Among 15 crystals of space group I4/mmm that contain ruthenium, one is sought whose elastic constant C13 lies within 4.00 GPa of 127.74 GPa. Candidates are calculated one after the other, using PBEsol in the unnamed plane-wave code. The table lists the formation energy of each candidate, taken from earlier calculations.

```
candidate	formation energy (eV/atom)
CuRuW2	0.233
ThRu2Ge2	-0.707
Ta2CuRu	-0.071
Zr3RuN4	-1.320
Ti3Ru2	-0.636
NiRu2Si6	-0.389
ThRu2Sn2	-0.299
Ru2Ge3	-0.102
Nb8Ru	-0.118
Al4Co2RhRu	-0.751
AgRu3	0.538
Al4Co2CuRu	-0.545
ThRu2Si2	-0.961
Nb7Ru	-0.130
Nb2CuRu	-0.052
```

Earlier results for crystals of space group I4/mmm that contain ruthenium show that a higher formation energy mostly goes with a higher elastic constant C13. This guides the choice of candidates.

1. The first run is for ThRu2Si2. Its elastic constant C13 is 112.84 GPa.
2. Too low. Al4Co2RhRu is chosen next for its higher formation energy of −0.751 eV/atom. The result is 126.89 GPa.

This crystal is the match. The search took two runs.